ZrPbPBr (single layer): locating a target mean nearest-neighbour distance as a function of biaxial strain in its plane

This search addresses the biaxial strain in its plane at which ZrPbPBr (single layer) attains a mean nearest-neighbour distance of 2.657 Å (tolerance 0.001 Å), using GPAW 26.7.0 at the PBEsol level. No settings other than 0, +0.8, +1.6 and +2.4 % were available for the calculations.

At 0 %, a value of 2.653 Å is obtained.

Because stretching a crystal usually moves its atoms apart and the current value was too low, +0.8 % was chosen for the next run, giving 2.657 Å.

This result is within the tolerance, so the search was concluded.